Finding a crystal with a given effective hole mass among crystals that contain zinc

Calculations with PBEsol+D3(BJ) in SIESTA 5.4.2 were used to find, among 9 crystals that contain zinc, one whose effective hole mass is 0.347 mₑ, within 0.060 mₑ. One candidate was calculated at a time. Earlier calculations have already provided the band gap of every candidate. These values are listed here:

| candidate | structure | band gap (eV) |
|---|---|---|
| Zn4Te2SeS | P-42m | 1.1 |
| ZnHgS2 | Cm | 0.7 |
| ZnSnO3 | R32 | 1.0 |
| Mg3Zn3Te5S | P3m1 | 1.4 |
| BaZnC2O6 | R-3m | 3.0 |
| Zn4TeSeS2 | P-42m | 1.3 |
| ZnCd4Se5 | I-4m2 | 0.8 |
| Mg4ZnO5 | Immm | 3.4 |
| MgZnSe2 | P6_3mc | 1.8 |

The candidates were chosen with the help of earlier results for crystals that contain zinc, in which a larger band gap mostly goes together with a larger effective hole mass.

First, Zn4Te2SeS was calculated, with a result of 0.222 mₑ. To bring the result up, Mg3Zn3Te5S was taken next, as its band gap of 1.4 eV is larger. It gave 0.366 mₑ. This lies within the tolerance, and the search was stopped after two runs, with this crystal as the result.